### Finding the biaxial strain in the (110) plane at which LaCo2SiGe (I4mm) reaches a target mean nearest-neighbour distance

Goal: find the biaxial strain in the (110) plane that gives LaCo2SiGe (I4mm) a mean nearest-neighbour distance of 2.448 Å, to within 0.001 Å. Method: PBEsol in CP2K. Only -2.25, -1.5, -0.75 and 0 % can be used as settings.

At 0 %, the first run gives 2.456 Å.

The current result is too high. We know that stretching a crystal usually moves its atoms apart. So we move to -1.5 %. The result there is 2.441 Å.

The linear estimate from the last two runs is about -0.80 %. We take -0.75 %, the closest available setting. The result is 2.448 Å.

The result lies within the tolerance, so the search is over.